### Screening crystals that contain platinum for a given maximum atomic spin moment

Among 13 crystals that contain platinum, one is sought whose maximum atomic spin moment equals 0.87 μB within 0.10 μB. Each candidate is calculated in turn with r2SCAN in VASP. All structures had first been relaxed using PBE, and these calculations start from the relaxed geometries.

Earlier calculations give the density of states near the Fermi level of each candidate, as listed in the following table.

| candidate | structure | DOS within 0.2 eV of the Fermi level (states/eV per atom) |
|---|---|---|
| Fe4CoNi4Pt | Pm | 0.67 |
| Ni3Pt | Fm-3m | 1.10 |
| ErPtBi | half-Heusler | 0.89 |
| FeNi2Pt | Pmmm | 0.78 |
| MnPtO4 | Cmmm | 0.20 |
| Ni5Pt | Pmmm | 1.24 |
| Fe3Ni3Pt | R3m | 0.85 |
| MnFeNi4Pt2 | P-4m2 | 0.44 |
| MnFe3CoPt3 | P-4m2 | 0.58 |
| MnFeCoPt | P4mm | 0.45 |
| FeCo2Ni4Pt | P4mm | 0.81 |
| FeNiAuPt | Pmmm | 0.65 |
| Fe2Ni3Pt2 | I4/mmm | 0.98 |

Among crystals that contain platinum, a higher density of states near the Fermi level has mostly gone with a smaller maximum atomic spin moment in earlier results, and the search makes use of this. The search begins with MnFe3CoPt3, and the calculation gives 3.90 μB. The result lies above the target, so the search turns to Ni3Pt, whose density of states near the Fermi level of 1.10 states/eV per atom is higher. Its calculated value is 0.77 μB. This is close enough to the target of 0.87 μB, and the search among the crystals ends here.